Finding the biaxial strain in the (010) plane that gives WMo3Se8 (Pmm2) a target band gap

The task is to find the biaxial strain in the (010) plane at which WMo3Se8 (Pmm2) has a band gap of 0.870 eV, to within 0.007 eV. The band gap is calculated with LDA in Quantum ESPRESSO 7.5. The structures used here come from an earlier relaxation with r2SCAN+rVV10. We are restricted to runs at -1.5, -0.75, 0, +0.75 and +1.5 %.

At 0 %, the first calculation gives 0.847 eV. The first result falls short of the target. A second point is needed to see the direction, so we calculate at -1.5 % and get 0.905 eV. The linear estimate from the last two runs is about -0.59 %. The closest setting we can use is -0.75 %, and there the result is 0.873 eV. Since this value lies within the tolerance, no further run is needed.